The question is which biaxial strain in the (0001) plane gives AlGa2As3 (P3m1) a minimum direct gap of 0.73 eV, allowing a deviation of 0.05 eV. I answer it with VASP, at the G0W0@PBE level. The structures used here had been relaxed beforehand with PBEsol, not with the method of the calculations themselves. Only the settings -1.5, 0, +1.5 and +3 % are open to calculation.

At 0 % the result is 1.44 eV. That is too high, and one run does not show which way to go, so I make a second run at +1.5 %. It gives 1.10 eV. Drawing a straight line through the two latest results, I expect the target at roughly +3.1 %. The nearest setting I can use is +3 %. It gives 0.70 eV. With this value inside the tolerance, the search is complete after three runs.

All runs mentioned above appear in the following table in the order of their making.

```
strain (%)  minimum direct gap (eV)
0                              1.44
1.5                            1.10
3                              0.70
```